Which of the crystals that contain nitrogen has the wanted band gap?

Which of 13 crystals that contain nitrogen has a band gap of 1.247 eV, within 0.070 eV? We calculate the band gap with G0W0@PBE in VASP 6.6.1, one candidate at a time. All structures here are relaxed beforehand with r2SCAN.

For each candidate, the table gives the known mean atomic mass.

```
candidate,mean atomic mass (u)
YAl5N6 (P-3m1),25.65
YAlN2 (P3m1),35.98
YScAlGaN4 (Pm),35.82
Sc2AlN3 (Immm),26.49
YAl3N4 (Pm-3m),28.23
YSc2InN4 (I-4m2),43.71
Sc3InN4 (Pm-3m),38.21
CaTaNO2 (P4/mmm),53.41
YIn5N6 (P-3m1),62.25
Li3N (P6_3/mmc),8.71
Al5InN6 (P3m1),27.81
AlBN2 (P3m1),16.45
YGa5N6 (P-3m1),43.46
```

Among crystals that contain nitrogen, a higher mean atomic mass mostly goes with a smaller band gap, according to earlier results. This guides our next pick.

We start with Al5InN6, whose band gap comes out at 2.704 eV. Since the value lies above the target, we move to a higher mean atomic mass and take YSc2InN4, at 43.71 u. It yields 1.573 eV. We need a lower value, so we choose CaTaNO2, with a higher mean atomic mass of 53.41 u. Its result is 1.205 eV. That value matches the target, 1.247 eV, and the search ends after three runs.